This section looks for the share of N replaced by S that gives Ta3NbN4 (Cmm2) a lattice parameter b of 5.896 Å, allowing a tolerance of 0.010 Å. The calculations were carried out with PBE in the unnamed plane-wave code. Because the available runs cover just 0, 6.25, 12.5 and 25 %, the question can only be answered to the resolution of these settings.

A first run was made at 25 %, and the result is 6.094 Å. The first run used the setting at one end of the available range, and the value it gave was too high. This meant that only the settings on one side of it were left to try, so the next run used 12.5 %, which gave 6.012 Å.

Moving in the same direction but further, to 6.25 %, gives 5.956 Å. The change was in the right direction but too small, so a run was made further along at 0 %, giving 5.901 Å. This is within the tolerance, so the search ended here.